### Looking for the right volume per atom among crystals of space group P3m1

Which of 15 crystals of space group P3m1 has a volume per atom of 11.3 Å³, within 0.4 Å³? Calculations with r2SCAN+D3(BJ) in VASP 6.6.1, one candidate at a time, can find out. The mean atomic mass of every candidate is already known and is listed below.

<table>
<tr><th>candidate</th><th>mean atomic mass (u)</th></tr>
<tr><td>WMo2Te2Se2S2</td><td>95</td></tr>
<tr><td>Si4SnC5</td><td>29</td></tr>
<tr><td>ZrHfTeSe3</td><td>106</td></tr>
<tr><td>In8TeSe4S3</td><td>91</td></tr>
<tr><td>HfTiSe2S2</td><td>75</td></tr>
<tr><td>Al2InBP4</td><td>38</td></tr>
<tr><td>SiSnS4</td><td>46</td></tr>
<tr><td>GaInAsP</td><td>73</td></tr>
<tr><td>Ga4Se3S</td><td>68</td></tr>
<tr><td>GePbP2</td><td>85</td></tr>
<tr><td>Ga4Te2SeS</td><td>81</td></tr>
<tr><td>Ga3InSe3S</td><td>74</td></tr>
<tr><td>GaInTe2</td><td>110</td></tr>
<tr><td>NbSn2SeS5</td><td>63</td></tr>
<tr><td>GaIn3Se2S2</td><td>80</td></tr>
</table>

Among crystals of space group P3m1, a higher mean atomic mass has mostly gone together with a larger volume per atom in earlier results, and that pattern guides the search.

1. The search starts with NbSn2SeS5, which gives 22.2 Å³.
2. Too high, then. Next is Si4SnC5, whose mean atomic mass of 29 u is lower, and it yields 11.3 Å³.

This crystal fits, and the search ends here.